### Finding the biaxial strain in the (001) plane that gives V6CN5 (P2/m) a chosen density

Target: a density of 6.15 g/cm³ ± 0.01 g/cm³ for V6CN5 (P2/m). Setting varied: biaxial strain in the (001) plane. Method: PBEsol, run in VASP 6.6.1. The accessible settings are limited to -1, 0, +1 and +2 %.

At 0 % the first run gives 6.30 g/cm³. The result so far is too high. As stretching a crystal usually lowers its density, the search moves to +1 %, which yields 6.23 g/cm³. A straight line through the last two runs reaches the target at about +2.1 %. The nearest available setting is +2 %, which gives 6.16 g/cm³. The target is met at +2 % (6.16 g/cm³) after three runs.